We seek the strain along [100] under uniaxial stress at which Si4GeSn3 (Cm) has a volume per atom of 25.169 Å³. A deviation of 0.030 Å³ is accepted. The volume per atom is calculated with PBEsol, using VASP 6.6.1. The choice of setting is limited. A run can be made at -2, -1, 0, +1 and +2 % only.

The first setting is 0 %. It gives 25.317 Å³. So far the result is too high. It is known that stretching a crystal usually gives it more volume. The search therefore moves to -1 %. The value there is 25.185 Å³. This is within the tolerance. No further run is needed.